Among 11 crystals that contain tellurium, one with a band gap of 3.695 eV within 0.100 eV is sought. Candidates are calculated one after another using r2SCAN+D4 in VASP 6.6.1. Earlier calculations give the formation energy of each candidate, as listed in the following table.

```
candidate      structure  formation energy (eV/atom)
BaLaAgTeO6         F-43m                       -2.12
In2Te3              R-3m                       -0.37
CsKTe       half-Heusler                       -1.17
TeCl2             rutile                       -0.37
TeBr2             rutile                       -0.32
MgTe            wurtzite                       -1.06
AgTeSe2           I4/mmm                       -0.01
BaNaLaTeO6         F-43m                       -2.54
Si2Te3S               Cm                       -0.22
MgZn3Te4            P3m1                       -0.66
AgTe3              Im-3m                       -0.01
```

Earlier results for crystals that contain tellurium show that those with a higher formation energy mostly have a smaller band gap. This trend guides the choice of candidates. MgZn3Te4 is taken first and gives 1.897 eV. This is too low, so a crystal with a lower formation energy is taken next: BaLaAgTeO6, whose formation energy is -2.12 eV/atom. It gives 0.782 eV. Against the expected trend, BaLaAgTeO6 gives a result further from the target. The formation energy is evidently not the only factor, and the search goes on. As the result falls short of the target, the next candidate has a lower formation energy. This is BaNaLaTeO6, at -2.54 eV/atom, which gives 3.704 eV. With its result inside the tolerance, this crystal is the one sought, and no further candidates are examined.